Screening crystals of three elements by longitudinal speed of sound

Search among 11 crystals of three elements for a longitudinal speed of sound of 4.619 km/s within 0.060 km/s, calculating one candidate at a time with PET-OMat-S in UPET 0.3.1. From earlier calculations, the candidates have the following volumes per atom.

```
candidate          volume per atom (Å³)
Ta8CoNi3 (P422)                    15.6
In3As2P (Imm2)                     28.5
MgIr3N (Pm-3m)                     13.8
ScAlAs2 (P3m1)                     26.2
Ag2AuRu (Pmm2)                     16.7
CoNi2Pd (Pmm2)                     12.1
FeCo2Ge (Heusler)                  11.8
Co4Cu5Pt3 (Pmm2)                   12.7
GaInSb2 (R3m)                      33.3
FeNi2Mo2 (C2/m)                    12.8
Nb3W4Mo (Cmm2)                     16.9
```

Among crystals of three elements, a larger volume per atom has mostly gone with a lower longitudinal speed of sound in earlier results. The choice follows this.

Beginning with GaInSb2, the result is 3.537 km/s. The value lies below the target, and a candidate with a smaller volume per atom is taken: Nb3W4Mo (16.9 Å³), which gives 5.024 km/s. This is too high, so a crystal with a larger volume per atom is taken next: ScAlAs2, whose volume per atom is 26.2 Å³. It gives 4.606 km/s. This crystal meets the target of 4.619 km/s within tolerance. Search ends.